Using VASP and PBEsol, we search for the biaxial strain in the (0001) plane at which Mg4TeSeS2 (P3m1) reaches a strain normal to the plane of −2.496 % within 0.200 %. Calculations are available only at the following settings: -2, -1, +1 and +2 %.

The first run, at −1 %, gives 1.069 %. Physics tells us that a crystal that is stretched in a plane usually gets thinner across it. With the current value too high, the search moves to +1 %, which gives −1.157 %. A straight line through the last two runs reaches the target at about +2.2 %. The nearest available setting is +2 %, which gives −2.444 %. That value lies close enough to the target of −2.496 %, and the search stops after three runs.